The aim is to find the share of Ca replaced by Mg at which Ca4LiB3N6 (Im-3m) has a mean nearest-neighbour distance of 1.675 Å, within 0.003 Å. The runs use PBEsol in the unnamed code. Calculations are available only at 0, 25, 50, 75 and 100 %.

The first run, at 0 %, gives 1.737 Å.

A result that is too high at an extreme setting leaves settings on one side only. The search therefore continued with 25 %. This run gave 1.718 Å.

By a linear estimate, the target lies at about 82 %. The run is made at 75 %, the nearest possible setting. It yields 1.681 Å.

The last run came closer without reaching the target. The search continues to 100 %. This yields 1.666 Å.

The search found no setting within the tolerance. The target of 1.675 Å falls between the results for 75 % and 100 %. No setting lies between these two. The best result is that for 75 %, 1.681 Å. A linear estimate puts the target at about 85 %.